Sought: the pressure that gives CoNi3Si8 (Pmmm) a mean nearest-neighbour distance of 2.2436 Å ± 0.0030 Å. Method: LDA. Program: CP2K 2026.2. Calculations are available only at 0, 5, 10 and 15 GPa.

Starting at 15 GPa, the value obtained is 2.2300 Å. It is known that pressure usually brings the atoms closer together. As the value so far is too low, the search continued with 10 GPa. The result was 2.2455 Å. The run at 10 GPa gives 2.2455 Å, which is within tolerance. The search is complete. Exactly 2.2436 Å corresponds, by interpolation between the runs, to about 10.61 GPa.